A search of crystals of three elements for a specified effective hole mass

The aim is to find which of 14 crystals of three elements has an effective hole mass of 0.501 mₑ within 0.060 mₑ. Calculations with PBEsol in VASP 6.6.1 treat the candidates one after the other.

Earlier calculations provide the minimum direct gap of each candidate, listed in the following table.

```
candidate         structure  minimum direct gap (eV)
LiMnO2                 Fddd                    0.854
InBiS2                 P3m1                    1.649
Cd4HgS5                  Cm                    0.647
Li8TiO6                 R-3                    3.558
Ga5As2P3                 Cm                    1.195
Zr2Al2O7               C2/m                    3.531
Al2CS                  P3m1                    2.222
Ca2GeO4              I4/mmm                    3.746
Tl2CdCl4             I4/mmm                    2.823
ScGaAs2                P3m1                    0.874
Au4PF                 P-43m                    0.402
CsMgF3     cubic perovskite                    6.879
ZnSnN2                 R-3m                    0.722
Zn2TeS                P-4m2                    0.891
```

Among crystals of three elements, earlier results indicate that the minimum direct gap and the effective hole mass mostly rise together, with a larger minimum direct gap pointing to a larger effective hole mass. This guides the search. Cd4HgS5 comes first, with a calculated effective hole mass of 0.210 mₑ. Since the result is too low, the next candidate has a larger minimum direct gap. InBiS2 (1.649 eV) gives 0.554 mₑ. This crystal fulfils the criterion, which concludes the search.